A search was made for the share of Li replaced by Na at which the lattice parameter a of Li (bcc) equals 3.652 Å to within 0.040 Å, using PBEsol as implemented in Quantum ESPRESSO. Only the settings 0, 25, 75 and 100 % can be examined, as the runs are restricted to these values.

The first calculation, at 0 %, gives 3.435 Å. With the first run placed at one end of the range of settings and its result too low, the remaining candidates all lay on one side, and the following run, at 75 %, gave 4.013 Å. From the last two runs, a linear estimate puts the target at roughly 28 %. The closest setting that can be used is 25 %, where the value is 3.651 Å. That result falls within the tolerance, which brought the search to an end.